**Which biaxial strain in the (001) plane brings the density of Cu (fcc) to a set value**

We look for the biaxial strain in the (001) plane that brings the density of Cu (fcc) to 9.365 g/cm³, allowing a deviation of 0.010 g/cm³. The runs are PBEsol calculations carried out in VASP 6.6.1. Calculations are available only at -2.4, -1.6, -0.8 and 0 %, so the answer has to be chosen from among these settings.

We begin at 0 % and obtain 9.291 g/cm³. We know that stretching a crystal usually lowers its density. With the value so far too low, this tells us to continue with -1.6 %, and that run yields 9.391 g/cm³. The target falls between what -1.6 % and 0 % gave, so -0.8 % comes next and gives 9.333 g/cm³. The target of 9.365 g/cm³ lies between the results for -1.6 % and -0.8 %, which are neighbouring settings, yet neither result is within the tolerance. The closer of the two is -1.6 %, with 9.391 g/cm³, and a straight line between the two results reaches the target at about -1.24 %.